Search over pressure for ZnO (wurtzite): the volume per atom should come to 11.37 Å³ within 0.03 Å³. Calculations: PBEsol, Quantum ESPRESSO 7.5. Calculations can be done at 0, 2, 4, 6 and 8 GPa only.

The first run, at 8 GPa, gives 11.23 Å³.

Current value: too low. It is known that pressure lowers the volume per atom. This points to 6 GPa as the next setting, and it gives 11.36 Å³. That is near enough to 11.37 Å³, so the search ends after two runs.